Finding the pressure that gives CsPbI3 (cubic perovskite) the maximum zone-centre phonon frequency without LO shift I want

To find the pressure at which CsPbI3 (cubic perovskite) has a maximum zone-centre phonon frequency without LO shift of 102 cm⁻¹ (within 3 cm⁻¹), I ran a series of PBE+D3(BJ) calculations with CP2K. Runs are only possible at 0, 1, 2 and 4 GPa, so the answer has to come from one of those settings.

At 2 GPa, the first result is 108 cm⁻¹.

That is higher than wanted. To find out in which direction to move, a second run was done at 1 GPa, with the result 93 cm⁻¹.

Since 1 GPa and 2 GPa are neighbours and their results fall on either side of 102 cm⁻¹, there is no setting left between them to try. Neither is within the tolerance, so the best we can report is 2 GPa with 108 cm⁻¹, along with a linear estimate of about 1.6 GPa for where the target would be reached.